Goal: a gap between filled and empty levels of 3.341 eV for YTaO4 (P2/c), within 0.090 eV, set by share of O replaced by N. All runs are PBE0 calculations in the unnamed plane-wave code. The calculations used structures previously relaxed with PBE. The answer must come from runs at 0, 3.12, 6.25 and 12.5 %, since these are the only settings that can be computed.

The first run, at 12.5 %, gives 3.030 eV.

The opening run at the end of the available range fell short of the target. With one side excluded, 3.12 % is tried next. It gives 3.331 eV.

With this result inside the tolerance, the search ends. It took two runs.